Screening crystals of space group P3m1 that contain carbon for a target minimum direct gap

Which of 9 crystals of space group P3m1 that contain carbon reaches a minimum direct gap of 2.08 eV, within 0.09 eV? To answer this, I computed the minimum direct gap of one candidate at a time with HSE06@PBE in GPAW 26.7.0. The crystal structures were relaxed beforehand with r2SCAN.

The following table lists the mean atomic mass, already known for every candidate.

| candidate | mean atomic mass (u) |
|---|---|
| ZrSi3C4 | 28 |
| Si3CO8 | 19 |
| Si7GeC8 | 23 |
| Si7PbC8 | 31 |
| Hf2Si3C5 | 50 |
| GeC5 | 22 |
| GeC | 42 |
| SiC2 | 17 |
| Si7SnC8 | 26 |

I chose candidates using a trend seen in earlier results for crystals of space group P3m1 that contain carbon: those with a higher mean atomic mass mostly have a smaller minimum direct gap. I began with Si3CO8 and found a minimum direct gap of 7.15 eV. The value exceeds the target. I therefore chose a candidate with a higher mean atomic mass, namely Hf2Si3C5 (50 u), and obtained 2.15 eV. With this result inside the tolerance, I identified this crystal as the one sought.